**How to pick, from crystals of space group R3m that contain oxygen, a crystal with a given minimum direct gap**

This search asks which of 13 crystals of space group R3m that contain oxygen reaches a minimum direct gap of 4.46 eV, with a tolerance of 0.10 eV. The calculations use r2SCAN in VASP and treat the candidates one by one. Before these calculations, the crystal structures had already been relaxed with a different method, PBEsol.

For each candidate the mean atomic mass is known in advance, as the following table shows.

```
candidate,mean atomic mass (u)
MgGaInO4,39.0
Sc2ZnO4,31.3
YCuSO,50.1
YZnGaO4,41.1
Mg3Al2O6,20.3
Na2Li2SO,18.0
Zn3Al2O6,31.5
MgScGaO4,29.0
Zn3In2O6,47.4
CaZnO2,34.4
Na2Li2TeO,33.9
Sc2Zn2CdO6,39.0
Zn2Ga2CdO6,43.5
```

To choose among the candidates, we rely on earlier results for crystals of space group R3m that contain oxygen. In those, a higher mean atomic mass has mostly been accompanied by a smaller minimum direct gap.

The first candidate is YCuSO, and the calculation gives a minimum direct gap of 1.33 eV. The result is too low. Following our rule, we turn to MgScGaO4, which has a lower mean atomic mass of 29.0 u, and obtain 3.92 eV. Since the result is too low, the next candidate should have a lower mean atomic mass. Mg3Al2O6, at 20.3 u, gives 4.46 eV. So this is the crystal we were looking for, with a result close enough to 4.46 eV. The search took three runs.